The question is this. At which biaxial strain in the (001) plane does the volume per atom of Al4CoRh2Ru (P4mm) reach 12.67 Å³, within 0.02 Å³? We answer it with calculations using PBEsol in GPAW. The available settings are limited to -2.25, -1.5, -0.75 and 0 %. Other settings cannot be computed.

At 0 %, the starting point, the value comes out as 12.80 Å³. Here the result is too high. Since stretching a crystal usually gives it more volume, we can tell where to look rather than guess. The next run uses -1.5 %, and it yields 12.57 Å³. A linear estimate from the last two runs puts the target at about -0.85 %. The closest setting we can use is -0.75 %, and it gives 12.68 Å³. This meets the target of 12.67 Å³ within the tolerance. The search took three runs.